This search covers 8 films that contain copper. It seeks a maximum atomic spin moment of 0.511 μB (tolerance 0.060 μB) and calculates it with PBE in GPAW for one candidate at a time. The structures used here were relaxed with PBEsol in advance.

For each candidate, the density of states near the Fermi level from earlier calculations is as follows.

```
candidate      crystal structure                     film  DOS within 0.2 eV of the Fermi level (states/eV per atom)
TiAlCuIr(110)                  –   8 Å, Ti at the surface                                                       0.62
Ti4CuSi3(100)                  –  13 Å, Cu at the surface                                                       0.66
CoCuAg2(110)                P4mm                    5.8 Å                                                       0.73
CoCuPt(11-20)               P3m1                    6.6 Å                                                       1.04
MgFeCuMo(110)               P4mm                    7.5 Å                                                       0.76
CoCu(0001)                     –   8 Å, Cu at the surface                                                       0.52
Al2CoCu(110)                   –  10 Å, Al at the surface                                                       0.48
CuSnO2(100)                 I4mm                    7.7 Å                                                       0.48
```

Among films that contain copper, a higher density of states near the Fermi level has mostly gone with a larger maximum atomic spin moment in earlier results, and the choice follows this.

Calculated first, CoCuAg2(110) has a maximum atomic spin moment of 1.724 μB. Too high, so next is Al2CoCu(110), with its lower density of states near the Fermi level (0.48 states/eV per atom). It comes out at 0.476 μB. This is the crystal the search was for, and no further candidate is checked.